Adjusting pressure to reach a set band gap in Si2GeN4 (Pm)

The aim was to find the pressure at which the band gap of Si2GeN4 (Pm) reached 5.464 eV, within 0.040 eV. Calculations with HSE06@PBE in GPAW 26.7.0 were used to answer this. All structures used here had been relaxed beforehand with PBE. Only the settings 0, 5, 10 and 20 GPa were available for the runs.

Starting at 0 GPa, the calculated value was 4.999 eV.

The first run sat at one end of the range of settings and fell short of the target. With settings left on one side only, 5 GPa was chosen next. It gave 5.247 eV.

A linear estimate from the last two runs put the target at about 9.4 GPa, so the next run was made at the nearest available setting, 10 GPa. It gave 5.453 eV.

The tolerance was met at this point, and the search ended.